Control of band gap in TiSnO4 (Pnc2) by strain along [010] under uniaxial stress

We determine, with PBEsol calculations in SIESTA 5.4.2, the strain along [010] under uniaxial stress that brings the band gap of TiSnO4 (Pnc2) to 2.680 eV within 0.005 eV. Calculations are available only at -2.4, -1.6, -0.8 and 0 %.

The search begins at 0 %, with a result of 2.716 eV. The value from the first run, at the end of the range, is too high. The search therefore continues on the one remaining side with -1.6 %, which yields 2.666 eV. A straight line through the last two runs reaches the target at about -1.15 %. The nearest available setting is -0.8 %, which gives 2.691 eV. No setting meets the target. The target lies between the results for the neighbouring settings -1.6 % and -0.8 %, but neither is within the tolerance. The closest is -0.8 %, with 2.691 eV. Linear interpolation between the two results reaches 2.680 eV at about -1.15 %.